Determination of the strain along [11-20] under uniaxial stress at which Fe3Co4 (R-3m) attains a target volume per atom

The aim was to find the strain along [11-20] under uniaxial stress for which the volume per atom of Fe3Co4 (R-3m) equals 9.622 Å³ to within 0.006 Å³. To this end, LDA calculations were run with the unnamed plane-wave code. Only the settings 0, +0.8, +1.6 and +2.4 % can be used for the runs.

At 0 %, a value of 9.584 Å³ was obtained in the first run. So far the result is too low. It is known that stretching a crystal usually gives it more volume. Accordingly, +1.6 % is chosen as the next setting, and 9.668 Å³ is obtained. The last two results, joined by a straight line, place the target at about +0.72 %. At +0.8 %, the nearest setting available, 9.626 Å³ was obtained. This lies within the tolerance, and the search is ended.